A wanted strain normal to the plane for Fe2Co (Fmmm) by adjusting the biaxial strain in the (010) plane

The aim is the biaxial strain in the (010) plane at which Fe2Co (Fmmm) has a strain normal to the plane of -0.52 %, to within 0.10 %. Calculations use PET-OMat-S in UPET. Runs are restricted to -1.5, -0.75, +0.75 and +1.5 %, and the search is confined to these settings.

First, +1.5 %: the run gives -1.03 %. It is known that a crystal that is stretched in a plane usually gets thinner across it. Because the current value is too low, the next run used -0.75 % and obtained 0.45 %. A straight line through the last two runs reaches the target at about +0.72 %. The nearest available setting, +0.75 %, gives -0.50 %. That result is within the tolerance, and the search stops after three runs.